This section follows a search for the strain along [001] under uniaxial stress at which the density of Ge5C3 (P-43m) equals 5.537 g/cm³ within 0.006 g/cm³, using PBE in GPAW 26.7.0. It is worth keeping in mind that the runs are limited to a fixed set of settings, namely -2, -1, 0, +1 and +2 %.

At 0 %, the starting point, the result is 5.575 g/cm³. Our current result is too high. We know from physics that stretching a crystal usually lowers its density. This points to +1 % as the next setting, and the calculation gives 5.548 g/cm³. That step was not large enough, although the direction was correct. At +2 %, further along, the result is 5.520 g/cm³. The search therefore ends without a setting that reaches the target within the tolerance. The results for +1 % and +2 %, which sit next to each other in the range, bracket the target of 5.537 g/cm³, but both lie outside the tolerance. The best we can report is +1 %, with 5.548 g/cm³, and a linear interpolation places the target at roughly +1.4 %.